A crystal with a target band gap among crystals that contain silicon

The question is which of 8 crystals that contain silicon has a band gap of 1.966 eV, within 0.100 eV. The band gap is calculated with PBE+U in SIESTA, one candidate at a time. For every candidate, the mean atomic mass is known in advance:

| candidate | structure | mean atomic mass (u) |
|---|---|---|
| TiSi2SnO8 | Immm | 29.23 |
| TiSiO4 | F-43m | 23.32 |
| Si2GeSnO8 | Immm | 31.29 |
| HfSi2SnO8 | Immm | 40.11 |
| SnSiO4 | F-43m | 35.13 |
| SiO2 | P3_121 | 20.03 |
| Mg2SiO4 | spinel | 20.10 |
| Ca2ZnCoSi4O12 | C2 | 25.44 |

Among crystals that contain silicon, a higher mean atomic mass has mostly gone with a smaller band gap in earlier results. That guided the choice here.

For Si2GeSnO8, the first candidate, the result is 1.639 eV. The value is too low, so a lower mean atomic mass is needed. TiSi2SnO8, at 29.23 u, gives 2.042 eV. This crystal is the one being sought, so the search ends after two runs.